Finding the biaxial strain in the (010) plane that gives Cu3PtSn4 (P2/m) a chosen in-plane stress

For Cu3PtSn4 (P2/m), the question is which biaxial strain in the (010) plane brings the in-plane stress to -2.675 GPa within 0.200 GPa. Calculations with PBE in the unnamed code were used to find out. The calculations were limited to the settings -2, -1, +1 and +2 %. Any answer therefore refers to one of these values rather than to a point in between.

At +2 %, the first calculation gives 1.994 GPa. It is known that more stretching needs more tensile stress. As the result up to this point was too high, this pointed towards -1 %, which gave -1.097 GPa. A straight line through the last two runs reaches the target at about -2.5 %. The nearest available setting is -2 %, which gives -2.546 GPa. This meets the target: at -2 % the value is -2.546 GPa, after three runs in total.